Among 12 films that contain titanium, I searched for one with a work function of 3.7 eV, within 0.1 eV. The calculations used r2SCAN in the unnamed plane-wave code, one candidate per run. Here is the mean nearest-neighbour distance of each candidate, taken from earlier calculations.

```
candidate         crystal structure                     film  mean nearest-neighbour distance (Å)
TiMoC2(11-20)                 P-6m2                    3.6 Å                                 1.99
Ti2CrN3(010)                   Immm                    8.3 Å                                 2.04
Ti3Ta2Si10(001)                   –  11 Å, Ta at the surface                                 2.54
ZrTiVN3(11-20)                 P3m1                    4.6 Å                                 2.02
Ti2SeS(11-20)                 P-6m2                    8.2 Å                                 2.42
Ti2CS(11-20)               P6_3/mmc                    4.7 Å                                 2.16
Ti5Cu2Si3(010)                    –   9 Å, Cu at the surface                                 2.45
Ti3CoPd2Ge3(010)               Amm2                   17.2 Å                                 2.49
TiTaSi4(110)                      –   8 Å, Si at the surface                                 2.51
HfTiSi2Ge2(110)                F222                   10.7 Å                                 2.56
ZrTiSi2(100)                 P2_1/m                   15.4 Å                                 2.55
TiNbRu2(110)                 P4/mmm                    4.3 Å                                 2.55
```

I went by a trend seen in earlier results for films that contain titanium. Those with a larger mean nearest-neighbour distance mostly have a larger work function.

The first candidate is ZrTiVN3(11-20). Its work function comes out as 3.0 eV.

That is too low. So the next candidate has a larger mean nearest-neighbour distance: Ti2SeS(11-20), at 2.42 Å. It gives 3.8 eV.

That matches the target of 3.7 eV. The search ends with this crystal, after two runs.